Which of 13 crystals of four elements has a density of 8.5 g/cm³, within 0.2 g/cm³? Candidates are run in turn with PET-MAD-S 1.6 in UPET.

Values of mean atomic mass, available for all candidates, are given in the following table.

```
candidate            mean atomic mass (u)
InAgSeS (R3m)                          83
MgZn3PbS5 (R3m)                        59
BaZn2TeC (P3m1)                        82
Y2ScInN4 (R3m)                         49
Mg4Cd5HgTe10 (C222)                   107
K9Te3HF2 (P-3m1)                       52
SrHfBi2Sb2 (Aem2)                     155
Si5Ge3PbC3 (Cm)                        50
AlGa2InP4 (Cm)                         51
LaSc2S4Br (P4/mmm)                     55
Zn3TeSeS (P3m1)                        72
La3Ag3AuSn4 (Cm)                      128
Si4Ge4PbC (Imm2)                       62
```

Earlier results for crystals of four elements show that those with a higher mean atomic mass mostly have a higher density. This guides the choice of candidates.

Starting with K9Te3HF2, the calculated density is 2.9 g/cm³. Too low. Moving to a higher mean atomic mass, SrHfBi2Sb2 (155 u) is calculated and yields 8.5 g/cm³. The search ends here with this crystal. Total: two runs.